Volume per atom of MnCdPI (Cm) as a function of biaxial strain in the (001) plane

At what biaxial strain in the (001) plane does the volume per atom of MnCdPI (Cm) reach 24.134 Å³, within 0.080 Å³? Calculations with LDA in CP2K are used to answer this. The available settings are limited to -2, -1, 0, +1 and +2 %.

The search begins at +1 %, with a result of 23.894 Å³.

It is known that stretching a crystal usually gives it more volume. With the value so far too low, the search moves to +2 %, which yields 24.300 Å³. No setting meets the target. The target lies between the results for the neighbouring settings +1 % and +2 %, but neither is within the tolerance. The closest is +2 %, with 24.300 Å³. Linear interpolation between the two results reaches 24.134 Å³ at about +1.6 %.